Among 17 crystals of four elements, we look for a maximum zone-centre phonon frequency without LO shift of 612 cm⁻¹ within 20 cm⁻¹. Candidates are run one after another with SevenNet-l3i5 in SevenNet 0.13.0.

For guidance, the known mean atomic mass of every candidate is listed here.

```
candidate     structure  mean atomic mass (u)
ZrTaSiC             R3m                  78.1
Ni6Ir2Si3Ge          Pm                  74.5
ReMoTeO9           Amm2                  46.1
SrRu2PbO6          Imm2                  59.3
YSc6AlN8             Pm                  31.1
TiRuCN             P3m1                  43.7
HfSnPb2O6          I4/m                  80.8
Mg2Al3InO8         R-3m                  26.6
In3AsPN            P3m1                  77.4
TiSi3SnC3          P3m1                  35.9
GaIn2AsN4           I-4                  53.8
Ti2Ni2SiGe       Pmn2_1                  52.3
Ni2PdIrSi4           Pm                  66.0
Ti2Al5Ni2Rh5       P4mm                  61.6
Fe3NiPtIr          P4mm                 102.3
TiCo2NiSi2       Pmn2_1                  46.8
CsPbIF2          P4/mmm                 101.0
```

For crystals of four elements, earlier results mostly pair a higher mean atomic mass with a lower maximum zone-centre phonon frequency without LO shift. Candidates are picked with this in mind.

For YSc6AlN8, the first candidate, the result is 681 cm⁻¹.

Too high. Moving to a higher mean atomic mass, we try TiSi3SnC3 (35.9 u) and get 811 cm⁻¹.

With TiSi3SnC3, the value moved away from the target despite the rule of thumb. Since mean atomic mass does not settle it alone, the search continues. With the result too high, we turn to SrRu2PbO6, which has a higher mean atomic mass (59.3 u). Result: 545 cm⁻¹.

A straight line through the last two results puts the target at a mean atomic mass of about 53.4 u. Of the candidates left, GaIn2AsN4 comes nearest with 53.8 u, and it gives 561 cm⁻¹.

A linear estimate based on the last two results gives a mean atomic mass of about 36.3 u. Of the remaining crystals, TiRuCN is closest at 43.7 u, and its result is 624 cm⁻¹.

The search is therefore over: this crystal meets 612 cm⁻¹.